Search over biaxial strain in the (0001) plane for a target minimum direct gap in SrPtTeO6 (P312)

This section follows a search for the biaxial strain in the (0001) plane that brings the minimum direct gap of SrPtTeO6 (P312) to 4.3 eV, with a tolerance of 0.1 eV, based on HSE06 runs in VASP 6.6.1. Each structure entered these calculations after a prior relaxation with r2SCAN. Runs are available at -4.5, -3, -1.5 and 0 % and at no other settings, which means the setting in question can only be one of these.

A first calculation at 0 % yields 4.1 eV. The first run sat at one end of the available settings, and its value came out too low. That left settings on one side only, so the search moved to -3 %, which gave 4.5 eV. From a straight line through the last two runs, the target should be reached at about -1.5 %. The next run is therefore made at -1.5 %, the nearest setting available, and gives 4.3 eV. The result is within the tolerance of the target, which concludes the search.